**Selecting from films with (100) faces by ionisation energy**

This brief records a search among 10 films with (100) faces for an ionisation energy of 5.4 eV (tolerance 0.1 eV). Each candidate is calculated in turn with GPAW at the r2SCAN level. Previous calculations give the following band gaps for the candidates.

```
candidate,crystal structure,film,band gap (eV)
Al2GaSbAs2(100),I-4m2,8.4 Å,1.100
SiSn(100),Imm2,"8.4 Å, H-capped",1.327
Cd2TeSe(100),P4/nmm,4.2 Å,0.971
Zn2CdSeS2(100),I-4m2,5.9 Å,2.249
Ca3H2I4(100),I4/mmm,8.9 Å,3.763
GaTlTe2(100),I4/mcm,4.2 Å,1.083
AlIn2SbAs2(100),Imm2,8.7 Å,1.272
InI(100),Cmcm,9.5 Å,2.030
HfO2(100),C2/m,18.9 Å,4.049
SnPbTeSe(100),P4/nmm,4.4 Å,1.317
```

Among films with (100) faces, a larger band gap has in earlier results mostly gone together with a higher ionisation energy. The search makes use of this tendency.

Zn2CdSeS2(100) is calculated first. Its ionisation energy is 5.9 eV. The value lies above the target. Moving to a smaller band gap, the next choice is AlIn2SbAs2(100) (band gap: 1.272 eV), with the result 5.1 eV. From the last two results, a straight line indicates a band gap of roughly 1.638 eV. SiSn(100), whose band gap of 1.327 eV is nearest among those left, gives 4.7 eV. SiSn(100) does not follow the expected trend: its result lies further from the target. This shows that band gap is not all that counts. The search continues. Since the value falls short of the target, the next candidate has a larger band gap. This is InI(100) (2.030 eV), which yields 5.4 eV. With this result inside the tolerance, the crystal is identified and the search stops.